## Setting the c-axis phonon-limited hole mobility at 300 K of BN (P-6m2) by varying the pressure

We ask at which pressure the c-axis phonon-limited hole mobility at 300 K of BN (P-6m2) reaches 17.90 cm²/(V s), within 0.50 cm²/(V s). We answer this with rev-vdW-DF2 calculations in Quantum ESPRESSO. For the mobility, the bands were fitted to HSE06 in VASP, and the electron–phonon couplings come from a GGA in Quantum ESPRESSO. Calculations are available only at 0, 1.5, 3 and 6 GPa.

The initial setting is 0 GPa. It yields 8.63 cm²/(V s). A value that is too low results from the first, extreme setting. Only the settings on one side stay in play. 1.5 GPa follows and gives 9.60 cm²/(V s).

The direction is correct and the distance is not yet sufficient. A run at 6 GPa returns 17.67 cm²/(V s). The search is complete after three runs, as this result lies within the tolerance.